## Biaxial strain in the (001) plane required for a given volume per atom in SrTiO3 (cubic perovskite)

The search determines the biaxial strain in the (001) plane at which the volume per atom of SrTiO3 (cubic perovskite) reaches 11.368 Å³ to within 0.030 Å³, using LDA calculations in VASP. The computed data cover only the settings -1.6, -0.8, 0, +0.8 and +1.6 %.

At 0 % the result is 11.517 Å³.
The value so far is too high. Since stretching a crystal usually gives it more volume, the next run uses −1.6 %, which gives 11.260 Å³.
A straight line through the last two runs reaches the target at about −0.93 %, and the nearest available setting, −0.8 %, gives 11.387 Å³.
The result matches the target of 11.368 Å³ within the tolerance, so the search ends after three runs.